In this example, the strain along [0001] under uniaxial stress is sought at which the uniaxial stress of Ti9Nb (P-6m2) reaches -4.7 GPa, within 0.5 GPa. The question is answered by calculations with PET-MAD-S 1.6 in UPET. Calculations can be run only at the following settings: -3, -1.5, +1.5 and +3 %.

The first run is made at +3 %, and a value of 4.3 GPa is obtained. So far the result is too high. It is known that more stretching needs more tensile stress. Accordingly, -1.5 % is tried next, and -2.3 GPa is obtained.

A linear estimate from the last two runs puts the target at about -3.1 %. Since the nearest setting that can be used is -3 %, the next run is made there. It gives -4.8 GPa. The target is therefore met within the tolerance, and the search ends here after three runs.